### Searching crystals that contain manganese for a target effective hole mass

We look for a crystal with an effective hole mass of 0.317 mₑ, give or take 0.007 mₑ, among 8 crystals that contain manganese. Each candidate is calculated in turn with r2SCAN in the unnamed plane-wave code.

The candidates and their minimum direct gap, as known from earlier calculations, are these:

<table>
<tr><th>candidate</th><th>structure</th><th>minimum direct gap (eV)</th></tr>
<tr><td>TiMnRhGe</td><td>F-43m</td><td>0.55</td></tr>
<tr><td>LaMnBiO</td><td>P4/nmm</td><td>0.95</td></tr>
<tr><td>LaMnAsO</td><td>P4/nmm</td><td>1.25</td></tr>
<tr><td>HfMnIrGe</td><td>F-43m</td><td>0.49</td></tr>
<tr><td>MnSiN2</td><td>Pna2_1</td><td>2.73</td></tr>
<tr><td>ZrMnIrGe</td><td>F-43m</td><td>0.83</td></tr>
<tr><td>TiMnIrGe</td><td>F-43m</td><td>0.84</td></tr>
<tr><td>LaMnSbO</td><td>P4/nmm</td><td>1.05</td></tr>
</table>

In crystals that contain manganese, as earlier results show, the effective hole mass is mostly larger when the minimum direct gap is larger. This served as our guide in the search.

Our first candidate, LaMnAsO, gives an effective hole mass of 0.479 mₑ. Too high, so we move to a smaller minimum direct gap. The candidate LaMnBiO has 0.95 eV and gives 0.346 mₑ. A straight-line estimate through the latest two results gives a minimum direct gap of about 0.88 eV. Of the candidates not yet calculated, TiMnIrGe lies nearest, at 0.84 eV, and yields 0.340 mₑ. To bring the value down, we take ZrMnIrGe, which has a smaller minimum direct gap (0.83 eV). This gives 0.312 mₑ. This is within the tolerance of the target value, so this crystal is the one we wanted and no further candidates need to be checked.